For InBO3 (R-3c), what biaxial strain in the (10-10) plane gives a volume per atom of 10.15 Å³ within 0.03 Å³? Calculations with PBEsol, done in VASP, will tell us. The available settings are -4.5, -3, -1.5 and 0 %. Any answer therefore has to be one of these values.

At 0 %, the starting point, the calculation yields 10.51 Å³. The result so far is too high. Since stretching a crystal usually gives it more volume, the next setting should lie on the side that corrects this, so we ran −3 %, which gave 10.16 Å³. This result meets the target within the tolerance, so we stopped the search at this point.